The aim here is to find the share of Ba replaced by Sr at which the lattice parameter b of BaSiN2 (Cmce) reaches 11.2877 Å, within 0.0200 Å. The calculations use PBEsol in VASP 6.6.1. The settings available for the runs were 0, 25, 50, 75 and 100 %, and no others.

Our first run is at 75 %, and it comes out at 11.0966 Å.

The value is below the target. With only one run we cannot tell which direction helps, so we try 50 % as well, which gives 11.2008 Å.

A straight line through the last two runs reaches the target at about 29 %. The nearest available setting is 25 %, which gives 11.2965 Å.

With this result inside the tolerance, we can stop the search.

All of the runs described above are gathered in the table that follows, in the order they were made.

```
share replaced (%)    b (Å)
75                  11.0966
50                  11.2008
25                  11.2965
```